The question is which share of Se replaced by Te gives GaInSeS (P-6m2) a mean nearest-neighbour distance of 2.5087 Å, with a tolerance of 0.0040 Å. PBE+D3(BJ) calculations in VASP 6.6.1 settle it. The choice is limited to 0, 16.7, 50, 83.3 and 100 %, since calculations are possible at these settings and at no others.

Starting at 83.3 %, the result is 2.5852 Å.

Since the result is too high and a single run says nothing about direction, 100 % is tried next. The result is 2.6159 Å.

A linear estimate puts the target at roughly 42 %, so the next run is at 50 %, the closest setting. It gives 2.5422 Å.

A straight line through the last two runs reaches the target at about 27 %. The nearest available setting, 16.7 %, gives 2.5199 Å.

That moved toward the target without reaching it, so the search goes on to 0 %, which gives 2.5094 Å.

Since the result is within the tolerance, the search ends.